At which biaxial strain in the (001) plane does the minimum direct gap of CaF2 (fluorite) reach 7.29 eV, within 0.02 eV? We answer this with PBEsol calculations in VASP. The workflow accepts only -1, 0, +1 and +2 % as settings, so the answer has to come from this list.

At 0 %, the first calculation yields 7.47 eV. Since the value is too high and one point gives no direction, we add a run at -1 %, which yields 7.51 eV. Since that step goes the wrong way, we try +1 %, on the other side, which gives 7.30 eV. The run at +1 % gives 7.30 eV and so meets the target of 7.29 eV.